The task in this entry is to find, among 12 crystals that contain tin, one whose volume per atom is 31.517 Å³ within 0.700 Å³. Each candidate is calculated separately with LDA in CP2K 2026.2. The mean atomic mass of each candidate is already known and is listed below.

| candidate | mean atomic mass (u) |
|---|---|
| TiZnCdSnO6 (R3) | 44 |
| Si14GeSn (P-4m2) | 37 |
| SnPbTe2 (P4/nmm) | 145 |
| MgSnO2 (P4mm) | 44 |
| Si2SnC3 (I-4m2) | 35 |
| Si3GeSn (R3m) | 55 |
| ZnCdSnO4 (Imma) | 51 |
| Si5Ge2Sn3 (R3m) | 64 |
| GeSnSeS (R3m) | 76 |
| SiGe2Sn (P3m1) | 73 |
| Fe2CoSn3 (Cmmm) | 88 |
| KSnAs (P6_3mc) | 78 |

I choose candidates with the help of earlier results for crystals that contain tin: in these, the mean atomic mass and the volume per atom mostly rise together, so a higher mean atomic mass points to a larger volume per atom. For Si3GeSn, the first candidate, the result is 22.414 Å³. The result stays under the target, so the next candidate should have a higher mean atomic mass. For KSnAs, with 78 u, I get 29.395 Å³. Drawing a straight line through the two latest results, I expect the target at a mean atomic mass of roughly 85 u. Among those left, Fe2CoSn3, at 88 u, is nearest, and I obtain 16.385 Å³. The result for Fe2CoSn3 moved away from the target, against the rule of thumb, so mean atomic mass is not all that counts. I continue the search. To bring the value up I take SnPbTe2, whose mean atomic mass of 145 u is higher. It yields 31.348 Å³. This crystal meets the target of 31.517 Å³, so the search ends here.